## Which of the crystals of space group R-3m has the wanted Debye temperature

Among 11 crystals of space group R-3m, a crystal with a Debye temperature of 222 K, within 7 K, is sought. Each Debye temperature comes from a WC calculation in SIESTA, done one candidate after another. From earlier calculations, the volume per atom is known for every candidate:

```
candidate,volume per atom (Å³)
NaSbSe2,25.848
Pb2SO,21.325
Pb2SeS,27.550
RbYS2,26.600
InAgSe2,22.159
Na4HgAs2,27.866
Sn2SeS3,24.267
MgGeN2,9.746
In2BrCl,32.594
NaYS2,22.287
LuTeF,22.622
```

The choice is guided by earlier results for crystals of space group R-3m: those with a larger volume per atom mostly have a lower Debye temperature.

RbYS2 is the first candidate. Its Debye temperature is 310 K. Too high. Next comes Na4HgAs2, whose volume per atom is larger at 27.866 Å³, and it gives 190 K. Pb2SeS follows, as its volume per atom of 27.550 Å³ is smaller and the last result was too low. The result is 222 K. With the target of 222 K met within the tolerance, this crystal is the one that was looked for.